The workflow varies the strain along [001] under uniaxial stress for BN (zinc blende). It stops when the calculated maximum zone-centre phonon frequency without LO shift is within 1 cm⁻¹ of 1035 cm⁻¹. All runs use PBEsol in VASP 6.6.1. Calculations are restricted to the settings -1, 0, +1 and +2 %.

The starting setting is -1 %. The calculated value there is 1060 cm⁻¹. The first run used the setting at one end of the range, and its value is too high. Only settings on one side of it remain. The next run uses +1 %. It gives 1041 cm⁻¹. A straight line through the last two runs reaches the target at about +1.6 %. The nearest available setting is +2 %. The run at +2 % gives 1035 cm⁻¹. This meets the tolerance. The workflow ends the search.